# Search over pressure for a target mean nearest-neighbour distance in BaHf2PbO6 (P4/mmm)

At what pressure does the mean nearest-neighbour distance of BaHf2PbO6 (P4/mmm) come to 2.228 Å, within 0.001 Å? To answer this, we ran calculations with r2SCAN+rVV10 in the unnamed code at a sequence of settings. Only the settings 0, 2.5, 5 and 7.5 GPa were available for runs, and no values between them have been computed.

The search opened with a run at 0 GPa, which gave 2.238 Å.

The value obtained so far was too high, and since pressure usually brings the atoms closer together, the search moved to 2.5 GPa, which gave 2.228 Å. This lies within the tolerance, so the search ended here after two runs.